Calculations with RPBE in GPAW are used to search 13 crystals of space group Cm for one with a minimum direct gap of 0.548 eV, within 0.100 eV. Only one candidate is calculated at a time. The calculations were performed on structures previously relaxed with r2SCAN.

The following table gives the known mean atomic mass of every candidate.

```
candidate   mean atomic mass (u)
Cd4Te3Se                  113.93
ZrHf2TiO8                  52.01
ZnCdHgTe3                 126.86
ZnBeHgTe3                 109.63
YScAlInN4                  41.46
MgZnHgTe3                 112.18
ZnHgSnTe3                 127.91
AlIn5P6                    65.58
Zn2Cd3HgS6                 71.75
AlGaIn4As6                 83.79
AlInO3                     37.96
AlGaO3                     28.94
LuAlO3                     49.99
```

For crystals of space group Cm, earlier results indicate that the minimum direct gap is mostly smaller where the mean atomic mass is higher. This trend is used in choosing the next candidate.

The first candidate chosen is MgZnHgTe3. Its minimum direct gap is calculated as 0.976 eV.

Since the result exceeds the target, the next candidate should have a higher mean atomic mass. ZnCdHgTe3 is chosen (126.86 u), and 0.422 eV is obtained.

As the result is too low, Cd4Te3Se is taken next, its mean atomic mass of 113.93 u being lower. The calculation gives 0.610 eV.

The crystal sought has thus been found, after three runs.